## NaTi2BiO6 (R3): finding the strain along [0001] under uniaxial stress that gives a chosen volume per atom

Goal: find the strain along [0001] under uniaxial stress at which NaTi2BiO6 (R3) has a volume per atom of 11.90 Å³ (±0.01 Å³). All runs used PET-MAD-S 1.6 in UPET. Runs are only available at -0.8, 0, +0.8 and +1.6 %.

A first run at 0 % gives 11.76 Å³.

Stretching a crystal usually gives it more volume. With the current value too low, that points to +1.6 %, and the run there gives 11.89 Å³. This is within the tolerance, and the search is done.